Among 11 films with (100) faces that contain fluorine, a crystal is sought whose minimum direct gap lies within 0.200 eV of 6.225 eV. The minimum direct gap is obtained candidate by candidate from PBE calculations in GPAW. The candidates and their mean nearest-neighbour distances, as known from earlier calculations, are summarised below.

```json
[
  {"candidate": "RbAlF4(100)", "crystal structure": "P4/mbm", "film": "10.4 Å", "mean nearest-neighbour distance (Å)": 1.9796},
  {"candidate": "YTeF(100)", "crystal structure": "P4/nmm", "film": "10.1 Å", "mean nearest-neighbour distance (Å)": 2.5991},
  {"candidate": "KAlF4(100)", "crystal structure": "I-4m2", "film": "14.6 Å", "mean nearest-neighbour distance (Å)": 1.8853},
  {"candidate": "BaZnPF(100)", "crystal structure": "P4/nmm", "film": "8.3 Å", "mean nearest-neighbour distance (Å)": 2.4847},
  {"candidate": "BaClF(100)", "crystal structure": "P4/nmm", "film": "8.9 Å", "mean nearest-neighbour distance (Å)": 2.7739},
  {"candidate": "BaCdSbF(100)", "crystal structure": "P4/nmm", "film": "9.3 Å", "mean nearest-neighbour distance (Å)": 2.7294},
  {"candidate": "Cd2SnF6(100)", "crystal structure": "I4/mmm", "film": "7.9 Å", "mean nearest-neighbour distance (Å)": 2.2828},
  {"candidate": "MgZnF4(100)", "crystal structure": "P-42_1m", "film": "9.5 Å", "mean nearest-neighbour distance (Å)": 1.9888},
  {"candidate": "BaSrF4(100)", "crystal structure": "Pmn2_1", "film": "8.0 Å", "mean nearest-neighbour distance (Å)": 2.4621},
  {"candidate": "HfNF(100)", "crystal structure": "Pmn2_1", "film": "5.0 Å", "mean nearest-neighbour distance (Å)": 1.9961},
  {"candidate": "CaCdF4(100)", "crystal structure": "Pmmn", "film": "7.8 Å", "mean nearest-neighbour distance (Å)": 2.2960}
]
```

Earlier results for films with (100) faces that contain fluorine show that those with a larger mean nearest-neighbour distance mostly have a smaller minimum direct gap, and this guides the choice of candidates.

The search started from BaSrF4(100), for which the calculated minimum direct gap is 5.910 eV. As the value is too low, the search moved to a smaller mean nearest-neighbour distance, taking Cd2SnF6(100) (2.2828 Å). The outcome was 1.995 eV. For Cd2SnF6(100), the rule of thumb did not hold: the result moved away from the target. Evidently more than the mean nearest-neighbour distance is involved, and the search proceeds. As the value is too low, the search moved to a smaller mean nearest-neighbour distance, taking RbAlF4(100) (1.9796 Å). The outcome was 5.965 eV. Since the value falls short of the target, the next candidate was chosen with a smaller mean nearest-neighbour distance. This is KAlF4(100), at 1.8853 Å, and the result was 6.188 eV. The result matches the target of 6.225 eV, so this is the crystal that was looked for.